## Setting the biaxial strain in the (001) plane to reach a target Fermi velocity in TiSi (Cmmm)

This section finds the biaxial strain in the (001) plane that gives TiSi (Cmmm) a Fermi velocity of 4.20 ×10⁵ m/s, within 0.01 ×10⁵ m/s. All runs used PBEsol as implemented in the unnamed code. Only 0, +0.75, +1.5 and +2.25 % are available as settings for the runs.

We started at 0 %. This gives 4.36 ×10⁵ m/s.
An extreme setting was tried first. It gave a value that was too high, which left settings on one side only. The second run, with +0.75 %, gave 4.29 ×10⁵ m/s.
A straight line through the last two runs reaches the target at about +1.71 %. The nearest available setting is +1.5 %, which gives 4.20 ×10⁵ m/s.
This is within the tolerance, and the search ends.